Using PBEsol in the unnamed code, we look for the biaxial strain in the (0001) plane at which GeSb2Se4 (R-3m) reaches a mean nearest-neighbour distance of 2.751 Å, allowing 0.001 Å either way. The available settings are -1.5, -0.75, 0, +0.75 and +1.5 %, and no others can be run.

We start at -0.75 % and get 2.744 Å.

The value so far is too low. Since stretching a crystal usually moves its atoms apart, the next setting to try is 0 %, and it gives 2.750 Å.

That lands within the tolerance, so we are done after two runs.